### Screening crystals that contain lead for a set minimum direct gap

Candidate by candidate, PBE0@PBE calculations in GPAW 26.7.0 test 11 crystals that contain lead for a minimum direct gap within 0.1 eV of 4.5 eV. A prior relaxation with r2SCAN fixes the crystal structures used here.

For each candidate, the table lists the mean atomic mass, which is known beforehand.

```
candidate                   mean atomic mass (u)
Mg3SnPb2Se6 (C2/m)                            90
ZnPbSeS (Pmm2)                                96
WPbO4 (I4_1/a)                                76
PbSb2O6 (P-31m)                               61
ZrSnPb2Se6 (Cm)                              110
Ba2PbO4 (Pbam)                                78
SnPbO3 (cubic perovskite)                     75
Zr3SnPb2O9 (P4/mmm)                           63
Ca2PbO4 (Pbam)                                50
CsPbCl3 (cubic perovskite)                    89
Cs2GePbO4 (C2)                                76
```

In earlier results for crystals that contain lead, candidates whose mean atomic mass is higher mostly have a minimum direct gap that is smaller. This guides which one the search tries.

We begin with ZrSnPb2Se6, which gives 2.3 eV. To raise the value, we try Cs2GePbO4, with a mean atomic mass of 76 u, which is lower. It returns 4.5 eV. With that, the search finds its crystal and ends.